### Selection among crystals that contain aluminium of a crystal with a prescribed minimum direct gap

It is asked which of 13 crystals that contain aluminium has a minimum direct gap of 3.94 eV, within 0.20 eV. The minimum direct gap is calculated with PBE0 in VASP for one candidate at a time. The structures used here had previously been relaxed with PBE. The mean atomic mass of each candidate is already known and is listed in the table below.

```
candidate           mean atomic mass (u)
Al5AgS8 (F-43m)                       36
Ca2TaAlO6 (P4/mmm)                    38
AlGa2N3 (P-3m1)                       35
AlGa6Sb7 (Cm)                         93
Al2Ga3Sb5 (I-4m2)                     87
Sc3AlIn2N6 (C2/m)                     40
AlIn4SbP4 (Cm)                        73
YAlO3 (R32)                           33
Al2AsP (P-4m2)                        40
AlGaBN3 (P3m1)                        25
AlGa2InSb4 (R3m)                      96
YAlO3 (I4/mcm)                        33
AlIn2Cu3O6 (C2/m)                     45
```

In earlier results for crystals that contain aluminium, the minimum direct gap mostly falls as the mean atomic mass rises, a higher mean atomic mass going with a smaller minimum direct gap. This trend guides the selection.

The calculation is first performed for AlGaBN3, yielding a minimum direct gap of 5.31 eV. The value is too high. The next candidate is therefore Sc3AlIn2N6, whose mean atomic mass is higher, at 40 u, and for which 3.84 eV is obtained. With this, the crystal that was sought has been found.